Matching a target band gap within a set of crystals of two elements

The task: find, among 12 crystals of two elements, one with a band gap of 9.3 eV, to within 0.2 eV. Each candidate is calculated separately with HSE06 in VASP. The atomic positions and cells were first relaxed with PBE. Known in advance: the mean atomic mass of each candidate. Here it is:

| candidate | structure | mean atomic mass (u) |
|---|---|---|
| MgF2 | rutile | 20.77 |
| ZnS | R3m | 48.72 |
| ZrO2 | P4_2/nmc | 41.07 |
| TaTe4 | P4/mcc | 138.27 |
| BSb | wurtzite | 66.28 |
| AlAs | Pa-3 | 50.95 |
| CdTe | NiAs type | 120.00 |
| VF2 | rutile | 29.65 |
| TiO2 | P3_121 | 26.62 |
| Sn3Sb4 | P6_3/m | 120.45 |
| KBr | CsCl type | 59.50 |
| Mn3S4 | Fd-3m | 41.86 |

For crystals of two elements, a higher mean atomic mass mostly means a smaller band gap. We use this to choose the next candidate.

For ZnS, the first candidate, the band gap is 3.3 eV. Too low. We move to a lower mean atomic mass and pick MgF2, whose mean atomic mass is 20.77 u. This gives 9.2 eV. So this is the crystal we were looking for.